Finding the biaxial strain in the (11-20) plane that gives K3Li3AsP (R3m) the wanted band gap

For K3Li3AsP (R3m), the task is to tune the biaxial strain in the (11-20) plane until the band gap is 1.025 eV to within 0.005 eV. The calculations were done with PBEsol in Quantum ESPRESSO 7.5. We can only run at -1.5, -0.75, 0, +0.75 and +1.5 %, which means the closest match among those is the best we can report.

First run: −1.5 %, giving 1.115 eV. Since the first run used an extreme setting and its value was too high, the search can only move one way from there. The next run, with −0.75 %, gave 1.098 eV.

Right direction, not enough distance. Going further to +0.75 % gives 1.056 eV. Drawing a straight line through the last two results puts the target at roughly +1.86 %. The closest available setting, +1.5 %, gives 1.023 eV. Good enough, as it's inside the tolerance, and the search ends there.

Here are all the runs described above, in the order I ran them:

```
strain (%)  band gap (eV)
−1.5                1.115
−0.75               1.098
0.75                1.056
1.5                 1.023
```